## Finding the pressure at which Sc (hcp) reaches a chosen mean nearest-neighbour distance

For Sc (hcp), the task is to find the pressure at which the mean nearest-neighbour distance comes to 3.1994 Å, give or take 0.0040 Å. The runs were done with r2SCAN in the unnamed plane-wave code. One thing to be aware of is that the setting cannot be varied freely. Runs are possible at 0, 1.5, 3 and 4.5 GPa and at no other values.

I started at 0 GPa, which gives 3.2268 Å. The current result is too high, and pressure usually brings the atoms closer together. Putting those two together, the next setting to try was 3 GPa. It gave 3.1704 Å.

A linear estimate from the last two runs suggests 1.5 GPa. I ran the nearest available setting, 1.5 GPa, and got 3.1973 Å. This result is within the tolerance, which ends the search.